### Pressure as a means to set the mean nearest-neighbour distance of PbS (CsCl type)

At which pressure does the mean nearest-neighbour distance of PbS (CsCl type) come to 3.102 Å, within 0.004 Å? This is answered with r2SCAN in the unnamed code. The calculations cover only the settings 0, 1.5, 3 and 6 GPa.

A first run is made at 0 GPa. The result is 3.149 Å. The next run uses 1.5 GPa and gives 3.124 Å. This choice follows from the last result, which was too high, and from the fact that pressure usually brings the atoms closer together. By a linear estimate from the last two runs, the target lies at about 2.8 GPa. The next run is at 3 GPa, the closest setting. It gives 3.102 Å. With this, the target is reached. Three runs were needed in total.